Searching indium-doped crystals that contain silicon for a target substitution energy

In this example we search 12 indium-doped crystals that contain silicon for a substitution energy of 2.120 eV, allowing 0.200 eV, and we calculate the substitution energy of one candidate at a time with PBEsol in VASP 6.6.1. The table below gives the change in volume per atom of every candidate, taken from earlier calculations.

```json
[
  {"candidate": "CaSi2", "crystal structure": "R-3m", "defect": "In-doped, cell of 24 atoms", "change in volume (%)": 2.995},
  {"candidate": "CoSi2", "crystal structure": "fluorite", "defect": "In-doped, cell of 24 atoms", "change in volume (%)": 3.379},
  {"candidate": "Si3Sn3N8", "crystal structure": "P-6", "defect": "In-doped, cell of 28 atoms", "change in volume (%)": 4.143},
  {"candidate": "SiGe2Sn", "crystal structure": "R3m", "defect": "In-doped, cell of 28 atoms", "change in volume (%)": -0.354},
  {"candidate": "HfSiC2", "crystal structure": "P3m1", "defect": "In-doped, cell of 36 atoms", "change in volume (%)": 2.360},
  {"candidate": "ZrCuSi2", "crystal structure": "P4/nmm", "defect": "In-doped, cell of 32 atoms", "change in volume (%)": 1.857},
  {"candidate": "TiSi2", "crystal structure": "Cmcm", "defect": "In-doped, cell of 30 atoms", "change in volume (%)": 2.329},
  {"candidate": "NbSiAs", "crystal structure": "P4/nmm", "defect": "In-doped, cell of 24 atoms", "change in volume (%)": 2.457},
  {"candidate": "SiC", "crystal structure": "wurtzite", "defect": "In-doped, cell of 36 atoms", "change in volume (%)": 2.687},
  {"candidate": "Si3N4", "crystal structure": "P6_3/m", "defect": "In-doped, cell of 28 atoms", "change in volume (%)": 4.802},
  {"candidate": "Si3Ge3SnC", "crystal structure": "Pmm2", "defect": "In-doped, cell of 32 atoms", "change in volume (%)": -1.131},
  {"candidate": "Si3Sn2C", "crystal structure": "P3m1", "defect": "In-doped, cell of 24 atoms", "change in volume (%)": 1.254}
]
```

Since earlier results for indium-doped crystals that contain silicon mostly pair a larger change in volume per atom with a higher substitution energy, we can use the change in volume per atom to steer the search among these candidates.

For the first candidate, In-doped SiGe2Sn, the substitution energy comes to 0.344 eV. To raise the result, a candidate with a larger change in volume per atom is selected: In-doped Si3Sn2C (1.254 %), giving 0.590 eV. As the last result is too low, we pick In-doped SiC, whose change in volume per atom of 2.687 % is larger, and find 4.287 eV. If we draw a straight line through the last two results, the target falls at a change in volume per atom of roughly 1.847 %. The closest remaining candidate is In-doped ZrCuSi2, at 1.857 %, which yields 1.698 eV. A straight line through the last two results puts the target at a change in volume per atom of about 1.992 %. Of the crystals left, In-doped TiSi2 comes nearest, with 2.329 %, and it gives 1.562 eV. Contrary to the rule of thumb, In-doped TiSi2 took us further from the target, which shows that the change in volume per atom does not decide everything. The search goes on. Since the value is too low, the search turns to a larger change in volume per atom, choosing In-doped NbSiAs (2.457 %). It gives 2.111 eV. With this result inside the tolerance, we have found the crystal we were looking for.